# Screening crystals that contain niobium for a target bulk modulus

Search among 12 crystals that contain niobium for a bulk modulus of 152 GPa, tolerance 5 GPa. Method: PET-OMat-S in UPET, one candidate per run. Formation energy for each candidate, known from earlier calculations:

```
candidate      structure  formation energy (eV/atom)
Nb5W3               Cmm2                       -0.02
NbMn                Cmmm                        0.09
TiNbCo6           P4/mmm                       -0.21
Ta2Nb2V2C5N           Pm                       -0.21
HfNb5               P2/m                        0.03
ZrNbMo2N4           P2/m                       -0.79
TaNbGa6             Cmmm                       -0.23
NbCrN2              Imma                       -0.67
ZrNbSi2             Pmmm                       -0.43
HfTaNb4N6           P3m1                       -1.07
Nb3Ir3Si2GeSn         Pm                       -0.35
Hf2NbMoC4            R3m                       -0.64
```

Earlier results for crystals that contain niobium show that a higher formation energy mostly goes with a lower bulk modulus. This guides the choice. The first run is on Nb5W3. It gives 207 GPa. Too high. Next is a crystal with a higher formation energy: NbMn, at 0.09 eV/atom. It gives 155 GPa. That matches the target of 152 GPa. This is the crystal sought.